We determine the pressure for which the mean nearest-neighbour distance of Hf2NiRuSi2 (R-3m) equals 2.468 Å within 0.002 Å, and we do so by running LDA calculations in VASP 6.6.1. We can only run the calculations at 0, 1.5, 3 and 6 GPa.

We begin with a run at 0 GPa, which gives 2.483 Å. The current value is too high, and pressure usually brings the atoms closer together. The next setting is therefore 3 GPa. It returns 2.467 Å. The result falls within the tolerance, so no further run is needed.